Films that contain oxygen: search for a prescribed ionisation energy

This section describes a search among 11 films that contain oxygen for one whose ionisation energy equals 6.4 eV, within 0.1 eV. Each candidate is calculated individually with vdW-DF-cx in SIESTA.

For all candidates, the mean nearest-neighbour distance has already been calculated. The values are collected below.

| candidate | crystal structure | film | mean nearest-neighbour distance (Å) |
|---|---|---|---|
| InCuO2(11-20) | R3m | 7.0 Å | 1.9836 |
| KCaCO3F(11-20) | P-6m2 | 10.3 Å | 1.7827 |
| HfO2(100) | P4_2/nmc | 7.1 Å | 2.0120 |
| Ba2SnO4(001) | I4/mmm | 6.6 Å | 2.3045 |
| SnO2(001) | rutile | 8.0 Å | 2.0444 |
| Sr2ZnCu2S2O2(100) | I4/mmm | 7.9 Å | 2.2501 |
| TiSiO4(010) | Cmmm | 9.4 Å | 1.8319 |
| Li2O(111) | antifluorite | 13.4 Å | 2.0341 |
| InGaZnO4(11-20) | R3m | 6.6 Å | 1.9576 |
| MgO(001) | rock salt | 12.6 Å | 2.1257 |
| ZrO2(010) | P2_1/c | 5.2 Å | 1.9874 |

For films that contain oxygen, previous results indicate that the ionisation energy is mostly lower where the mean nearest-neighbour distance is larger. The next candidate is chosen on this basis.

For HfO2(100), the first crystal considered, the calculation gives 5.8 eV. Being below the target, this result points to a crystal with a smaller mean nearest-neighbour distance. InGaZnO4(11-20), whose mean nearest-neighbour distance is 1.9576 Å, gives 6.4 eV. This is the crystal that was sought, and the search concludes here.